In this search, the setting that changes is the biaxial strain in the (010) plane, and the goal is a band gap of 1.73 eV for SiSnSe4 (C2), within 0.01 eV. All runs use HSE06@PBE in GPAW. The atomic positions and cell shapes come from an earlier relaxation with PBEsol, a different method from the one used for the values themselves. Only the following settings can be computed: -4.5, -3, -1.5 and 0 %.

We begin at 0 %, which gives 1.78 eV.

The first run already used a setting at one end of the available range, and its result came out too high. That leaves only settings on one side to try, so the next run uses -1.5 %. It gives 1.73 eV. The value now falls within the accepted range around the target, so the search is complete after two runs.